Looking for the thickness of a film with (001) faces that gives Cu (fcc) the wanted mean nearest-neighbour distance

Task: tune the thickness of a film with (001) faces until Cu (fcc) has a mean nearest-neighbour distance of 2.461 Å, within 0.003 Å. All runs are r2SCAN in the unnamed code. The available settings are limited to 3.6, 8.9, 14.3 and 19.6 Å, and the answer must be sought among these.

We started at 8.9 Å and got 2.493 Å. Above target. A second run at 19.6 Å should show the direction. It gives 2.513 Å. The last step went the wrong way, so next is 3.6 Å, on the other side. It gives 2.460 Å. That matches 2.461 Å within the tolerance. Search finished.